Using PBE in CP2K 2026.2, we calculate the effective hole mass of 13 crystals of space group Cm one by one until one reaches 1.40 mₑ within 0.10 mₑ.

Earlier calculations give the following minimum direct gap for the candidates:

```
candidate,minimum direct gap (eV)
Sc3GaIn2N6,1.65
Ti2SnPb3O9,2.13
RbLaZrHfO6,3.59
Sc2GaN3,1.84
AlGaIn4P6,0.78
MgZn5S6,2.14
Al2AsP,1.85
Zr2HfTiO8,3.01
Nb2B2SO7,0.99
Y2ScNbO7,4.26
AlGaIn2P4,1.05
CdSn5O6,1.39
ZrHfGe2O8,3.59
```

In earlier results for crystals of space group Cm, the effective hole mass is mostly larger where the minimum direct gap is larger. This is used to pick candidates.

ZrHfGe2O8 comes first and gives 3.98 mₑ. This is too high, so next is a crystal with a smaller minimum direct gap: CdSn5O6, with 1.39 eV. It gives 1.44 mₑ. This crystal is therefore the one looked for. Search complete after two runs.